In this example we wanted to know at which biaxial strain in the (100) plane the band gap of CuBSe2 (I-42d) reached 2.381 eV, within 0.006 eV. We answered this with HSE06 calculations in VASP. We could only run calculations at -0.5, 0, +0.5 and +1 %, so we limited the search to these settings.

We began with a run at 0 %, which gave 2.414 eV.

The value was above the target, but a single run did not show the direction to move in. We tried -0.5 % next and got 2.377 eV. This was within the tolerance, so the search stopped here.